Which of these 14 crystals that contain phosphorus has a bulk modulus of 225.0 GPa, within 7.0 GPa? We calculate the bulk modulus for one candidate at a time, using PET-MAD-S 1.6 in UPET.

From earlier calculations we already know the volume per atom of each candidate. Here they are:

<table>
<tr><th>candidate</th><th>structure</th><th>volume per atom (Å³)</th></tr>
<tr><td>GaIn5BiP5</td><td>Pmm2</td><td>26.498</td></tr>
<tr><td>P3Se2S</td><td>P-3m1</td><td>18.006</td></tr>
<tr><td>VWPC</td><td>R3m</td><td>11.998</td></tr>
<tr><td>Al5As3P2</td><td>Imm2</td><td>21.930</td></tr>
<tr><td>Al3B2As3P2</td><td>Imm2</td><td>18.119</td></tr>
<tr><td>Cd2Si2Sb3P</td><td>C2</td><td>27.718</td></tr>
<tr><td>Mg4PTe2Br</td><td>Pmm2</td><td>30.777</td></tr>
<tr><td>TaNb2P3</td><td>Cm</td><td>15.895</td></tr>
<tr><td>In5As2P3</td><td>Cm</td><td>26.765</td></tr>
<tr><td>B2PN</td><td>Ima2</td><td>8.851</td></tr>
<tr><td>AlB5P5N</td><td>P31m</td><td>11.781</td></tr>
<tr><td>LuScAsP</td><td>I-4m2</td><td>20.779</td></tr>
<tr><td>Al2PN</td><td>P-4m2</td><td>14.745</td></tr>
<tr><td>B2PN</td><td>P3m1</td><td>8.819</td></tr>
</table>

Here is a helpful pattern from earlier results: among crystals that contain phosphorus, the bulk modulus mostly falls as the volume per atom rises. So we let the volume per atom guide our choice. The first candidate is In5As2P3, which gives 60.9 GPa. To bring the value up, we go to a crystal with a smaller volume per atom: B2PN (Ima2), at 8.851 Å³. This gives 225.1 GPa. This crystal matches the target of 225.0 GPa, so we are done after two runs.